Which biaxial strain in the (001) plane brings MnFeNi6 (P4/mmm) to the wanted density

Here is how I looked for the biaxial strain in the (001) plane that brings the density of MnFeNi6 (P4/mmm) to 8.76 g/cm³, within 0.02 g/cm³. All runs used PET-OMat-S in UPET 0.3.1. Only -3, -2, -1 and 0 % are available as settings for these runs.

Starting at 0 %, the calculation gave 8.62 g/cm³.

With the current value too low, and given that stretching a crystal usually lowers its density, the sensible next step was −2 %. It produced 8.79 g/cm³.

With the target between the values at −2 % and 0 %, the next setting was −1 %, which gave 8.70 g/cm³.

Neither of the adjacent settings −2 % and −1 % gets within the tolerance, although 8.76 g/cm³ lies between what they give. The best of them is −2 %, with 8.79 g/cm³. By linear interpolation the target would be reached at about −1.7 %, which is not one of the available settings.

Below is a table of all the runs described above, in the order I made them.

| strain (%) | density (g/cm³) |
|---|---|
| 0 | 8.62 |
| −2 | 8.79 |
| −1 | 8.70 |